For Si5C3 (Cm), the biaxial strain in the (001) plane is sought at which its mean nearest-neighbour distance comes to 1.8351 Å, within 0.0010 Å, by means of Tersoff calculations performed with LAMMPS. Calculations are available only at -2.4, -1.6, -0.8 and 0 %, so the answer can be given only in terms of these settings.

At 0 %, the initial run produces 1.8448 Å. The value obtained so far is too high, and since stretching a crystal usually moves its atoms apart, the next run was placed at -1.6 %, which gave 1.8316 Å.

A straight line through the last two runs reaches the target at about -1.18 %. The nearest available setting is -0.8 %, which gives 1.8378 Å. The search ends without a setting that meets the tolerance. The target of 1.8351 Å lies between the results at the neighbouring settings -1.6 % and -0.8 %, yet neither comes close enough, the nearer being -0.8 % with 1.8378 Å. A straight line between the two results would reach the target at about -1.15 %.